At which strain along [001] under uniaxial stress does the volume per atom of HfTi2 (C2/m) reach 19.310 Å³, within 0.020 Å³? This is answered with PBE calculations in the unnamed plane-wave code. Runs are available only at -2.4, -1.2, 0, +1.2 and +2.4 %.

The first run, at 0 %, gives 19.150 Å³. Stretching a crystal usually gives it more volume. With the value too low, the next run uses +2.4 % and gives 19.315 Å³. This is within tolerance. The search ends.